Question: at which biaxial strain in the (0001) plane does the Fermi velocity of PtSe2 (CdI2 type) reach 4.90 ×10⁵ m/s, within 0.01 ×10⁵ m/s? We answer this with LDA calculations in Quantum ESPRESSO. Runs are only possible at -2.25, -1.5, -0.75 and 0 %.

The search begins at −1.5 %, with a result of 4.80 ×10⁵ m/s. Too low so far. We do not yet know which way to move, so we test −0.75 %. This gives 4.89 ×10⁵ m/s. This matches 4.90 ×10⁵ m/s within the tolerance. No further runs are needed.